## How the pressure must be set to reach the wanted lattice parameter b in Hf2Ti3Mo3N8 (Pm)

We seek the pressure at which Hf2Ti3Mo3N8 (Pm) has a lattice parameter b of 3.0390 Å (tolerance 0.0030 Å). The lattice parameter b is calculated with PBE, using Quantum ESPRESSO. We may carry out runs at 0, 5, 10 and 15 GPa and at no intermediate or additional settings.

At 0 GPa the result is 3.0479 Å.

The current result is too high. Given that pressure usually shortens the lattice parameters, 5 GPa is the sensible next choice, and it yields 3.0338 Å. Neither 0 GPa nor 5 GPa gives a result within the tolerance, although the target of 3.0390 Å lies between them and no setting exists in between. The closest result is that of 5 GPa, namely 3.0338 Å. A straight line through the two results meets the target at about 3.2 GPa.